# Screening of crystals that contain cadmium by band gap

The task is to identify which of 15 crystals that contain cadmium reaches a band gap of 2.60 eV within 0.07 eV. Calculations with HSE06@PBE in GPAW 26.7.0 treat one candidate at a time. The crystal structures used in these calculations had previously been relaxed with PBE.

The mean atomic mass of each candidate is already known and is listed below.

| candidate | structure | mean atomic mass (u) |
|---|---|---|
| CdHg5S6 | C2 | 109.0 |
| ZnCd2TeSeS | Pmn2_1 | 88.1 |
| BaCdSn2O6 | R3 | 58.3 |
| CdZnS2 | F-43m | 60.5 |
| Cd3PbSe2S2 | Pm | 95.8 |
| MgIn2Cd2SiO8 | Cm | 45.3 |
| CdGeP2 | I-42d | 61.7 |
| Cd3Te2Se | P3m1 | 111.9 |
| Cd5Te4Se | Cm | 115.1 |
| Mg4ZnCd3Se3S5 | Cm | 56.1 |
| ZnCdSeS | Cm | 72.2 |
| CdAl2O4 | spinel | 32.9 |
| Cd4SiGeSn2O12 | R-3 | 49.0 |
| Cd2SeS | F-43m | 84.0 |
| La2CdP2Te | P-6m2 | 96.6 |

Among crystals that contain cadmium, a higher mean atomic mass mostly goes with a smaller value of band gap, according to earlier results. The search makes use of this. For Cd3PbSe2S2, the first candidate, the calculation gives 1.40 eV. Because the result is too low, BaCdSn2O6 is calculated next. Its mean atomic mass of 58.3 u is lower, and it yields 2.65 eV. This is the crystal that was looked for, and the search ends.